Task: find the thickness of a film with (11-20) faces that gave Mg2Zn2SeS3 (P3m1) a band gap of 4.217 eV, to within 0.030 eV. The calculations were done with r2SCANh in the unnamed code. Before these calculations, the crystal structures had been relaxed with r2SCAN. Runs could be carried out only at 3.9, 5.9, 7.9 and 9.9 Å, so the search was restricted to these settings.

The first run, at 5.9 Å, gave 3.775 eV. Too low, but one run alone did not reveal which way to move. A run at 3.9 Å followed and gave 4.204 eV. The value was within the tolerance of the target, which ended the search.